### Electronic permittivity as a criterion for choosing among crystals of space group Fddd

Calculations with PBEsol in VASP are made, one candidate after another, to find which of 8 crystals of space group Fddd reaches an electronic permittivity of 2.84 within 0.03.

Listed below is the band gap of each candidate, as found in earlier calculations.

| candidate | band gap (eV) |
|---|---|
| LiH2N | 3.3 |
| SiO2 | 5.6 |
| SnO2 | 2.0 |
| Li2SO4 | 6.1 |
| Ag2SO4 | 1.1 |
| GeO2 | 3.3 |
| NaH2N | 1.9 |
| Na2SO4 | 5.1 |

The selection is guided by a trend found earlier for crystals of space group Fddd: those with a larger band gap tend to have a lower electronic permittivity.

The search begins with Li2SO4. Its electronic permittivity is calculated to be 2.56. As the result falls short of the target, the next candidate should have a smaller band gap. SiO2, with 5.6 eV, gives 2.37. The outcome for SiO2 departs from what the band gap would suggest, moving away from the target. With this in mind, the search is continued. As the result falls short of the target, the next candidate should have a smaller band gap. LiH2N, with 3.3 eV, gives 2.85. Since this result is within the tolerance, the crystal in question is the one looked for.